At which pressure does the Young's modulus of BeS (zinc blende) reach 169.7 GPa, within 1.0 GPa? Calculations with PBEsol in Quantum ESPRESSO answer this. Calculations are available only at the following settings: 0, 3, 6 and 9 GPa.

Starting at 9 GPa, we find 182.3 GPa. The first run used a setting at one end of the available range, and its value came out too high. Only the settings on one side of it therefore remain, and the next is 3 GPa, which gives 169.7 GPa. At 3 GPa we obtain 169.7 GPa, which meets the target of 169.7 GPa. The search took two runs.